At which biaxial strain in the (0001) plane does Li2ZrWO6 (R3) have a mean nearest-neighbour distance of 1.950 Å? Tolerance 0.003 Å. Runs use PBE in VASP 6.6.1. The available settings are -4.5, -3, -1.5 and 0 %. Nothing in between can be run.

At 0 % the value is 1.969 Å. Value too high at this point. Stretching a crystal usually moves its atoms apart, so we try -3 % next. The run gives 1.932 Å.

A line through the last two points hits the target near -1.5 %. Closest option is -1.5 %. Got 1.950 Å. This meets the target of 1.950 Å. Done after three runs.